Goal: among 10 crystals that contain aluminium, one with a shear modulus of 54.2 GPa, within 0.7 GPa. Candidates run one by one with SevenNet-0 in SevenNet 0.13.0. The formation energy of each candidate is known from earlier calculations.

| candidate | formation energy (eV/atom) |
|---|---|
| La2LuAlO6 (C2/m) | -3.43 |
| Zn3Al (P6_3/mmc) | 0.02 |
| Al2PN (P3m1) | -0.73 |
| Ta2NbAl9 (C2/m) | -0.35 |
| AlCoRh (Pmmm) | -0.10 |
| AlP (zinc blende) | -0.65 |
| Th2Al (I4/mcm) | -0.24 |
| AlGa4SbAs4 (R3m) | -0.32 |
| AlCuSnO4 (Imma) | -1.66 |
| AlW2Mo3 (Pm) | -0.07 |

The choice is guided by earlier results for crystals that contain aluminium: where the formation energy is higher, the shear modulus is mostly lower.

Al2PN first: 34.8 GPa. The result is too low, so AlCuSnO4 follows, its formation energy lower at -1.66 eV/atom. Result 28.6 GPa. Against the rule of thumb, AlCuSnO4 lies further from the target. Formation energy is not the whole story. Continuing. Since the value is too low, the search moves to a lower formation energy. The next candidate is La2LuAlO6, with -3.43 eV/atom. It gives 54.7 GPa. 54.7 GPa for La2LuAlO6 meets the target of 54.2 GPa, after three runs.